Screening crystals that contain germanium for a target effective electron mass

The search covers 11 crystals that contain germanium and looks for an effective electron mass of 0.340 mₑ, allowing 0.020 mₑ. Candidates are calculated singly with PBEsol, using SIESTA. A prior relaxation with PBE provided the crystal structures on which these calculations are based.

For each candidate, the band gap is known from previous calculations. The values are as follows.

| candidate | structure | band gap (eV) |
|---|---|---|
| Si3Ge3N8 | R3 | 2.7 |
| Si2GeCO8 | C2 | 4.4 |
| Mg2Zn2GeSn3O12 | R3 | 1.9 |
| SiGeSn2O8 | Immm | 0.8 |
| SiGe4SnN8 | I-4 | 1.4 |
| Zr3Ge3N8 | Imm2 | 0.6 |
| MgZnSiGeO6 | R3 | 3.3 |
| Hf5GeN8 | I-4 | 1.7 |
| Zr6HfGeO16 | C2 | 4.0 |
| Si4Ge3CO16 | C2 | 4.2 |
| SiGeN2O | P2_1 | 3.6 |

Since, among crystals that contain germanium, the effective electron mass has mostly been larger where the band gap is larger, the workflow takes this into account when choosing the next candidate.

The search starts with Mg2Zn2GeSn3O12, and the calculation gives 0.226 mₑ. The result falls short of the target, so the search moves to Si3Ge3N8, whose band gap of 2.7 eV is larger. It gives 0.352 mₑ. This crystal satisfies the target within the tolerance, which ends the search after two runs.